# Searching crystals of space group I-4m2 that contain selenium for a target formation energy

The task is to find, among 13 crystals of space group I-4m2 that contain selenium, a crystal whose formation energy is −0.1368 eV/atom within 0.0200 eV/atom. Each candidate is calculated in turn with LDA, using CP2K 2026.2. Before the search, the mean nearest-neighbour distance of each candidate is known from previous calculations, as listed below.

```json
[
  {"candidate": "GeBiSbSe4", "mean nearest-neighbour distance (Å)": 2.79},
  {"candidate": "Al2CuPSe2", "mean nearest-neighbour distance (Å)": 2.36},
  {"candidate": "Sc2TeSe2", "mean nearest-neighbour distance (Å)": 2.61},
  {"candidate": "Bi2TeSe2", "mean nearest-neighbour distance (Å)": 2.86},
  {"candidate": "In2CuPSe2", "mean nearest-neighbour distance (Å)": 2.45},
  {"candidate": "Ga2CuPSe2", "mean nearest-neighbour distance (Å)": 2.35},
  {"candidate": "Zn5TeSe2S2", "mean nearest-neighbour distance (Å)": 2.39},
  {"candidate": "Hg5TeSe4", "mean nearest-neighbour distance (Å)": 2.66},
  {"candidate": "Ga2GeTe2Se2", "mean nearest-neighbour distance (Å)": 2.61},
  {"candidate": "Hg5Se2S3", "mean nearest-neighbour distance (Å)": 2.56},
  {"candidate": "In2CuBiSe2", "mean nearest-neighbour distance (Å)": 2.57},
  {"candidate": "GeSb2Se4", "mean nearest-neighbour distance (Å)": 2.77},
  {"candidate": "Zn5TeSe4", "mean nearest-neighbour distance (Å)": 2.45}
]
```

Earlier results hold a useful trend for crystals of space group I-4m2 that contain selenium. Their formation energies mostly rise with their mean nearest-neighbour distances, so a larger mean nearest-neighbour distance points to a higher formation energy, and this guides the choice. The first candidate is Zn5TeSe2S2, with a formation energy of −0.7059 eV/atom. Below the target: the next choice is Sc2TeSe2, with a larger mean nearest-neighbour distance of 2.61 Å, giving −1.3505 eV/atom. Against the rule of thumb, Sc2TeSe2 moved the value away from the target. The mean nearest-neighbour distance alone does not decide the outcome. With the value below the target, we turned to Bi2TeSe2, whose mean nearest-neighbour distance is larger at 2.86 Å, giving 0.0488 eV/atom. The linear estimate from the last two results places the target near a mean nearest-neighbour distance of 2.83 Å. The closest candidate left is GeBiSbSe4 (2.79 Å), which yields −0.1322 eV/atom. This is the crystal sought. It was found after four runs.